The aim of this part of the work was to locate the strain along [100] under uniaxial stress for which the volume per atom of VWO4 (Cmmm) equals 10.43 Å³ within a tolerance of 0.01 Å³. The calculations were carried out with WC in SIESTA. Since runs are possible only at -2.4, -1.2, 0, +1.2 and +2.4 %, the answer is restricted to these values.

We began at +2.4 %, where the calculation yields 10.61 Å³. It is known that stretching a crystal usually gives it more volume. As the current result was too high, this pointed to 0 % as the next setting, and the run there gave 10.49 Å³.

Drawing a straight line through the last two points suggests that the target is reached at roughly -1.2 %. At the nearest available setting, -1.2 %, the calculation yields 10.43 Å³. The run at -1.2 % meets the target with a value of 10.43 Å³, concluding the search after three runs.